**Finding the biaxial strain in the (11-20) plane that gives CdSe (wurtzite) the mean nearest-neighbour distance we want**

We run VASP with PBEsol on CdSe (wurtzite) and change the biaxial strain in the (11-20) plane until the mean nearest-neighbour distance lands on 2.6282 Å, within 0.0010 Å. We can only run calculations at -1.6, -0.8, 0, +0.8 and +1.6 %, so those are the settings we have to work with.

We start at 0 % and get 2.6363 Å. Right now we are too high. Here the physics helps: stretching a crystal usually moves its atoms apart. That points us to −0.8 %, which gives 2.6284 Å. That falls inside the tolerance around the target, and we are done after two runs.